Question: at which biaxial strain in the (001) plane does the density of Zr6Al2CO (C2/m) reach 5.87 g/cm³, within 0.01 g/cm³? Calculations with PBEsol in Quantum ESPRESSO answer it. Runs are possible only at -1.2, 0, +1.2 and +2.4 %.

A first run at 0 % yields 6.06 g/cm³. The current result is too high. This points to +1.2 %, because stretching a crystal usually lowers its density, and the run at +1.2 % gives 5.96 g/cm³. A straight line through the last two runs reaches the target at about +2.3 %. The nearest available setting, +2.4 %, gives 5.87 g/cm³. With this result inside the tolerance, the search is complete.